Among 8 crystals that contain copper, a crystal with a maximum atomic spin moment of 1.748 μB (tolerance 0.030 μB) is sought. Candidates are calculated one after the other with PBE using the unnamed code. The calculations were performed on structures previously relaxed at the PBEsol level.

The table below lists the candidates together with their density of states near the Fermi level, as obtained in earlier calculations.

```
candidate            DOS within 0.2 eV of the Fermi level (states/eV per atom)
Co2CuW (P3m1)                                                             1.08
TaCo2Cu (P3m1)                                                            0.97
Mn3Cu2PtSb3 (P3m1)                                                        0.39
CoNi2Cu4Pt (P4/mmm)                                                       1.16
NbCo2Cu (P3m1)                                                            0.89
HfCo2Cu (P3m1)                                                            0.88
FeCu (R-3m)                                                               0.87
TiCo2Cu (P3m1)                                                            0.91
```

Among crystals that contain copper, those with a higher density of states near the Fermi level have mostly been found to have a smaller maximum atomic spin moment. The choice is guided accordingly.

Starting with Co2CuW, the result is 1.644 μB.

Since the result is too low, a lower density of states near the Fermi level is required. The candidate TaCo2Cu (0.97 states/eV per atom) gives 1.702 μB.

A straight line through the last two results puts the target at a density of states near the Fermi level of about 0.88 states/eV per atom. Of the candidates left, HfCo2Cu comes nearest, at 0.88 states/eV per atom. It gives 1.751 μB.

The search is ended here, since this crystal is the one sought. It was found after three runs.